We want to find the biaxial strain in the (100) plane at which AlBN2 (Cm) has a mean nearest-neighbour distance of 1.570 Å, to within 0.001 Å. The calculations use LDA in SIESTA. Calculations can be done at -1.6, -0.8, 0, +0.8 and +1.6 % and at no other settings.

Our first calculation is at 0 %, and it gives 1.580 Å. The current value is too high. From physics, stretching a crystal usually moves its atoms apart, so the search moves on to -0.8 %. The result is 1.575 Å. Drawing a straight line through the last two results, we expect the target at about -1.60 %. At -1.6 %, the nearest setting we can use, the result is 1.570 Å. This lands close enough to 1.570 Å, and we stop.

For reference, every run from this section is collected in the following table, from first to last.

```
strain (%)  mean nearest-neighbour distance (Å)
0                                         1.580
-0.8                                      1.575
-1.6                                      1.570
```